We want the pressure at which Hf2Ti3O10 (R-3m) has a mean nearest-neighbour distance of 2.0589 Å. A deviation of up to 0.0020 Å is acceptable. The calculations use SevenNet-l3i5+D3(BJ) in SevenNet. Only the settings 0, 5, 10 and 15 GPa are available for the calculations.

Start with a run at 0 GPa. This gives 2.0690 Å. Physics helps here: pressure usually brings the atoms closer together. The current value is too high. So we move to 10 GPa. Its result is 2.0482 Å. From the last two points, a straight line predicts the target at roughly 4.9 GPa. We choose 5 GPa, which is closest. The result is 2.0583 Å. This lies within the tolerance, so we are done.